We want the biaxial strain in the (0001) plane at which ScInO3 (R3c) has a maximum zone-centre phonon frequency without LO shift of 668.2 cm⁻¹, give or take 3.0 cm⁻¹, and find it with PET-OMAD-S in UPET. Any answer must be taken from the settings that can actually be run, which are -4.5, -3, -1.5 and 0 %.

The search begins with a run at 0 %, giving 614.6 cm⁻¹. The first setting tried sits at the edge of the range, and the result was too low. Only settings on one side are left to try. −1.5 % comes next and yields 631.7 cm⁻¹. The linear estimate based on the last two results is about −4.7 %, so the next run is at −4.5 %, the nearest available setting. It gives 669.4 cm⁻¹. That is within the tolerance, and the search is complete.